# Which of the films with (10-10) faces that contain iron came closest to the wanted density of states near the Fermi level

In this example we had 11 films with (10-10) faces that contain iron and wanted to find one with a density of states near the Fermi level of 1.20 states/eV per atom, within 0.02 states/eV per atom. We calculated the density of states near the Fermi level with PBEsol in the unnamed plane-wave code, one candidate at a time. We began by looking up the mean nearest-neighbour distance of each candidate, which earlier calculations had already provided. These values are collected here.

```
candidate         crystal structure                     film  mean nearest-neighbour distance (Å)
FeNi(10-10)                    R-3m                    5.7 Å                                2.413
FeRu4(10-10)                      –  12 Å, Fe at the surface                                2.574
RbFeCl3(10-10)             P6_3/mmc                   12.2 Å                                2.614
Cr3Fe4Ni2(10-10)                  –  10 Å, Ni at the surface                                2.358
CrFe2(10-10)                  P-3m1                   10.3 Å                                2.361
FePd(10-10)                    R-3m                    5.4 Å                                2.502
Fe2Co3Ge(10-10)               P-3m1                   10.3 Å                                2.356
FeCo8Ni3(10-10)               P-31m                    3.7 Å                                2.315
MnFe2(10-10)                  P-3m1                   10.2 Å                                2.347
FeSn(10-10)                  P6/mmm                   16.5 Å                                2.582
HfFeGe(10-10)                 P-62m                   11.2 Å                                2.511
```

Among films with (10-10) faces that contain iron, a larger mean nearest-neighbour distance had mostly gone together with a lower density of states near the Fermi level in earlier results. This pattern helped us decide which candidate to try.

The search started with RbFeCl3(10-10). The calculation gave 0.61 states/eV per atom. The result was below the target. We therefore picked CrFe2(10-10), with a smaller mean nearest-neighbour distance of 2.361 Å, and got 1.06 states/eV per atom. The last value was too low, so we looked for a smaller mean nearest-neighbour distance. With 2.315 Å, FeCo8Ni3(10-10) fit, and it gave 1.42 states/eV per atom. A straight line through the last two results gave about 2.343 Å for the mean nearest-neighbour distance we needed. The closest candidate still available was MnFe2(10-10), at 2.347 Å, and it gave 1.19 states/eV per atom. That was close enough, and we had found the crystal we were after.